The question is which of 14 crystals of space group P3m1 has a minimum direct gap of 0.467 eV, within 0.090 eV. I calculated the minimum direct gap for one candidate at a time, with rSCAN in GPAW 26.7.0. Each candidate's mean nearest-neighbour distance is known from earlier calculations, as follows:

| candidate | mean nearest-neighbour distance (Å) |
|---|---|
| MgHgS2 | 2.4852 |
| Al6SbAs2P3 | 2.4177 |
| In3AsP2 | 2.5670 |
| Al3AsP2 | 2.3825 |
| HgZnTe2 | 2.7005 |
| GaBSbP | 2.1575 |
| CdHgS2 | 2.5507 |
| MgZn2O3 | 1.9656 |
| ZnCdSe2 | 2.5023 |
| YAl2GaN4 | 1.9443 |
| B3AsP2 | 1.9722 |
| ZnCdTe2 | 2.6951 |
| Ga3AsP2 | 2.3842 |
| MgZnO2 | 1.9687 |

The choice was guided by earlier results for crystals of space group P3m1. In those, a larger mean nearest-neighbour distance mostly came with a smaller minimum direct gap.

ZnCdTe2 came first. Its minimum direct gap is 1.214 eV.

The result is above the target. I moved to a crystal with a larger mean nearest-neighbour distance, HgZnTe2 with 2.7005 Å. It comes out at 0.452 eV.

So this is the crystal that meets 0.467 eV.